# Picking a crystal by change in volume per atom among point defects in crystals that contain caesium

Task: among 10 point defects in crystals that contain caesium, find one with a change in volume per atom of -2.82 %, within 0.20 %. Each candidate is calculated separately with r2SCAN in GPAW. Earlier calculations give the distance to the site's neighbours of each candidate, listed in the table below.

| candidate | crystal structure | defect | mean distance to neighbours (Å) |
|---|---|---|---|
| CsHg2 | cubic Laves | 25% Sn | 3.2126 |
| CsCl | rock salt | Ba-doped, cell of 32 atoms | 3.1494 |
| CsAl3 | I-4m2 | Sn-doped, cell of 24 atoms | 2.7662 |
| Cs2SnCl6 | Fm-3m | 25% Ba | 3.5449 |
| Cs2GeF6 | Fm-3m | Sn-doped, cell of 36 atoms | 1.9709 |
| CsClO3 | P2_1/m | 25% Se | 1.6637 |
| CsHgSb | P6_3/mmc | 25% Sn | 2.8286 |
| CsSbO3 | cubic perovskite | 25% Sn | 2.1419 |
| CsGeI3 | R3m | 16.7% S | 2.3347 |
| CsAgF3 | I4/mcm | 16.7% O | 1.9883 |

Earlier results for point defects in crystals that contain caesium show that those with a larger distance to the site's neighbours mostly have a smaller change in volume per atom, and this guides the choice. As a first candidate, CsHgSb with 25% Sn gives 0.39 %. Too high. A larger distance to the site's neighbours is needed, so Cs2SnCl6 with 25% Ba (3.5449 Å) is next, giving -3.93 %. Drawing a straight line through the last two results gives a distance to the site's neighbours of about 3.3609 Å. The closest remaining candidate is CsHg2 with 25% Sn, at 3.2126 Å, which gives -2.96 %. That is within the tolerance, so this crystal is the answer, found after three runs.